At which biaxial strain in the (001) plane does the minimum direct gap of ZnGa2CdCu2S6 (P1) reach 0.87 eV, within 0.01 eV? Calculations with G0W0@PBE in VASP 6.6.1 should answer this. Before the calculations, each structure was relaxed with HSE06. The choice is limited to -2.4, -1.2, 0, +1.2 and +2.4 %. Settings in between can't be run.

At 0 %, the result is 1.03 eV. The value is above the target. To see which way the setting acts, we try +2.4 % and get 0.87 eV. With 0.87 eV at +2.4 %, the target is met after two runs.